We look for the biaxial strain in the (0001) plane at which BaLiAs (P-6m2) has a strain normal to the plane of 0.8 %, within 0.1 %. The runs use PBE in GPAW. Runs can be carried out at -2.4, -1.2, +1.2 and +2.4 % and at no other setting.

The first run, at −1.2 %, gives 0.4 %. The current result is too low. It is known that a crystal that is stretched in a plane usually gets thinner across it. The search therefore moves to −2.4 %, which yields 0.8 %. The deviation from the target 0.8 % is within the tolerance. The search ends here.